Among 10 crystals of space group Cm, a crystal with a maximum zone-centre phonon frequency without LO shift of 498 cm⁻¹, within 10 cm⁻¹, was sought by calculating the maximum zone-centre phonon frequency without LO shift of one candidate after another with MACE-MPA-0 in MACE. The table below gives the known mean atomic mass of every candidate.

```json
[
  {"candidate": "Mg5SeS4", "mean atomic mass (u)": 32.9},
  {"candidate": "Ni3Cu5", "mean atomic mass (u)": 61.7},
  {"candidate": "NbW2Si5Ge", "mean atomic mass (u)": 74.8},
  {"candidate": "Ti5GeSnC5", "mean atomic mass (u)": 40.9},
  {"candidate": "Ti7NiSi8", "mean atomic mass (u)": 38.7},
  {"candidate": "In4Se2SBr", "mean atomic mass (u)": 91.1},
  {"candidate": "Cd4HgTe3S2", "mean atomic mass (u)": 109.7},
  {"candidate": "Al4Rh3", "mean atomic mass (u)": 59.5},
  {"candidate": "GaIn5SbAs5", "mean atomic mass (u)": 95.0},
  {"candidate": "ScIn3O6", "mean atomic mass (u)": 48.5}
]
```

In earlier results for crystals of space group Cm, the maximum zone-centre phonon frequency without LO shift mostly falls as the mean atomic mass rises, and this relation guided which candidate came next.

The first candidate is ScIn3O6, whose maximum zone-centre phonon frequency without LO shift comes out as 619 cm⁻¹.

Too high a value calls for a higher mean atomic mass, so Ni3Cu5, with 61.7 u, follows and gives 249 cm⁻¹.

From the last two results, a linear estimate points to a mean atomic mass of about 52.8 u. Among the crystals not yet calculated, Al4Rh3 lies nearest, at 59.5 u, and gives 352 cm⁻¹.

The search ended without a match. Taken together, the results and the rule that guided the search place the sought crystal at a mean atomic mass between 48.5 u and 59.5 u, yet none of the remaining candidates falls within that interval. The closest value obtained was that of ScIn3O6, at 619 cm⁻¹.